Cr4Se3S3 (R3): adjusting strain along [0001] under uniaxial stress to reach a wanted volume per atom

For Cr4Se3S3 (R3), we look for the strain along [0001] under uniaxial stress that brings the volume per atom to 18.511 Å³, allowing a tolerance of 0.010 Å³. Each run is a calculation with r2SCAN in VASP. It is worth stating the constraint explicitly: the only settings available for runs are -0.8, 0, +0.8 and +1.6 %.

At 0 %, the starting point, the result is 18.584 Å³.

The value so far is too high. Since stretching a crystal usually gives it more volume, the next setting should lie on the side this indicates, and so we take -0.8 %, which gives 18.512 Å³.

With this the target of 18.511 Å³ is reached within the tolerance, and the search ends after two runs.